Calculations with PET-OMAD-S in UPET are made for one candidate after another, to find which of 13 crystals of space group R3m has a bulk modulus of 86.36 GPa within 5.00 GPa. The volume per atom of every candidate is known from previous calculations and is tabulated as follows.

| candidate | volume per atom (Å³) |
|---|---|
| In2PN | 20.2 |
| ZnAlPS | 19.8 |
| GaIn4SbAs4 | 28.3 |
| TaNbVC2 | 11.7 |
| AlBSbP | 19.2 |
| Ga7P3N4 | 14.8 |
| Nb2Ge3C5 | 12.8 |
| K4ZnSbAs | 38.5 |
| Al3GaSb3As | 27.4 |
| TaNb2WGe4 | 17.3 |
| CaZnGaPt | 20.2 |
| AlGa2In2P5 | 22.3 |
| Zr3CN | 14.7 |

For crystals of space group R3m, previous results indicate that the bulk modulus is mostly lower where the volume per atom is larger. Candidates are chosen accordingly.

Starting with Zr3CN, the result is 154.08 GPa.

This is too high, so a crystal with a larger volume per atom is taken next: AlGa2In2P5, whose volume per atom is 22.3 Å³. It gives 72.48 GPa.

The value lies below the target. The next candidate has a smaller volume per atom: CaZnGaPt, at 20.2 Å³, which gives 64.36 GPa.

With CaZnGaPt, the value moved the wrong way, despite the guide. The volume per atom does not account for everything, and further candidates are calculated. Since the result is too low, TaNb2WGe4 is chosen next for its smaller volume per atom of 17.3 Å³. The result is 144.63 GPa.

A straight line through the last two results puts the target at a volume per atom of about 19.4 Å³. Of the candidates left, AlBSbP comes nearest (19.2 Å³), and it gives 86.90 GPa.

The crystal therefore meets the requirement, and the search stops after five runs.